Task: find the biaxial strain in the (001) plane at which the strain normal to the plane of MgZnAl4O8 (Cm) reaches −2.070 %, within 0.200 %. Calculations with rigid-ion Morse in LAMMPS. Runs are available only at -1.5, -0.75, +0.75 and +1.5 %.

First run at −1.5 % gives 2.215 %.

The result is too high, and a crystal that is stretched in a plane usually gets thinner across it. That points to +0.75 %, which was run next and gives −1.021 %.

Estimate by straight line: +1.48 %. Next run at +1.5 %: −2.007 %.

This is within the tolerance around the target of −2.070 %, so the search ends here after three runs.

Table of runs, in the sequence in which they were carried out:

```
strain (%),normal strain (%)
-1.5,2.215
0.75,-1.021
1.5,-2.007
```